# A target formation energy among crystals that contain tungsten

Which of 15 crystals that contain tungsten has a formation energy of -2.15 eV/atom, within 0.10 eV/atom? To find out, we calculate the formation energy with PBE in the unnamed plane-wave code, one candidate at a time.

Earlier calculations already give the mean nearest-neighbour distance of each candidate, as listed in the following table.

```
candidate  structure  mean nearest-neighbour distance (Å)
W5Mo            Cmmm                                2.747
ZrWO4             Pc                                2.056
NbCrW2AsP       P4mm                                2.569
ZrWO5           I4mm                                1.879
ZrFe2WO8        Amm2                                1.855
TaW3            R-3m                                2.778
W2MoN3            Cm                                2.166
WSi3C4          P3m1                                1.913
Ta3WSi8         Immm                                2.666
WO3           P4/nmm                                1.830
HfTa2CrW2       C2/m                                2.728
WMo             Cmmm                                2.739
W2MoS9          Cmmm                                2.342
ZrWN2           P3m1                                2.225
TaW             Cmmm                                2.792
```

Our choice was guided by earlier results for crystals that contain tungsten, which show that those with a larger mean nearest-neighbour distance mostly also have a higher formation energy.

First we calculate NbCrW2AsP, which gives -0.15 eV/atom.

This is too high, so we next take a crystal with a smaller mean nearest-neighbour distance: WO3, whose mean nearest-neighbour distance is 1.830 Å. It gives -2.17 eV/atom.

This crystal fulfils the target of -2.15 eV/atom. It is the one we were looking for, found after two runs.